On the number of layers required for a specified band gap in SnO (P4/nmm)

Calculations with PBEsol+D3(BJ) in GPAW are used to find the number of layers at which the band gap of SnO (P4/nmm) matches 0.209 eV, with a tolerance of 0.090 eV. The calculations were performed on crystal structures that had first been relaxed with PBE+D3(BJ). Runs were possible at 1, 2, 3 and 4 layers only, and the discussion below is confined to these settings.

As a starting point, the calculation at 3 layers gives 0.406 eV. Because the value is too high and one run does not show which way to move, a second setting, 4 layers, is tried. The result there is 0.190 eV. With this result, the target of 0.209 eV is met within the tolerance, and the search concludes after two runs.